The question here is at which biaxial strain in the plane normal to [001] the pressure of C (diamond) reaches -11.27 GPa, within 1.00 GPa. I answer it with calculations using PBEsol in the unnamed plane-wave code. The setup allows runs at -3, -2.5, -2, -1.5, -1, +0.5, +1, +1.5 and +3 %, with no settings in between or beyond these.

I start at -3 %, which gives 26.23 GPa. So far the result is too high. It is known that stretching a crystal lowers the pressure in it. That points to -2.5 % as the next setting, and it gives 21.46 GPa. From the last two runs, a linear estimate gives +0.93 %. The closest setting available is +1 %, and it gives -7.54 GPa. Linearly, the last two runs point to about +1.45 %. The run at +1.5 %, as close as the settings allow, gives -11.10 GPa. That is close enough to the target of -11.27 GPa, and the search stops after four runs.